The question here was which of the 11 crystals that contain bromine reaches a band gap of 4.85 eV to within 0.10 eV. I used r2SCAN+SOC in the unnamed plane-wave code and calculated the candidates one after the other.

The following table shows the mean nearest-neighbour distance of the candidates, as known from earlier calculations.

| candidate | structure | mean nearest-neighbour distance (Å) |
|---|---|---|
| Cs2SnBr6 | Fm-3m | 2.910 |
| Cs2NaYBr6 | Fm-3m | 3.037 |
| WPb3BrClO5 | Cmcm | 2.243 |
| Th2BrN2Cl | P4mm | 2.660 |
| Cs2YInBr6 | Fm-3m | 3.100 |
| CsRbBr2 | P4/mmm | 3.636 |
| Cs2YAgBr6 | Fm-3m | 3.030 |
| ThBrN | P4/nmm | 2.675 |
| CsKPdBr4 | Pmmm | 2.776 |
| KAgPdBr4 | Pmmm | 2.679 |
| Th2BrN2Cl | P2_1/m | 2.642 |

I chose the next candidate based on earlier results for crystals that contain bromine, where a larger mean nearest-neighbour distance usually comes with a larger band gap.

My first calculation was for WPb3BrClO5, with a result of 2.54 eV. To bring the result up, I went to Cs2SnBr6, which has a larger mean nearest-neighbour distance (2.910 Å). Its result was 1.73 eV. The result of Cs2SnBr6 went against the trend I had assumed, which means the mean nearest-neighbour distance does not explain everything. I continued with the remaining candidates. Because the result was too low, I looked for a larger mean nearest-neighbour distance and chose Cs2YInBr6 at 3.100 Å. I got 3.13 eV. The value was too low. I therefore picked CsRbBr2, with a larger mean nearest-neighbour distance of 3.636 Å, and got 4.91 eV. This crystal is the one I was looking for, so the search ended there.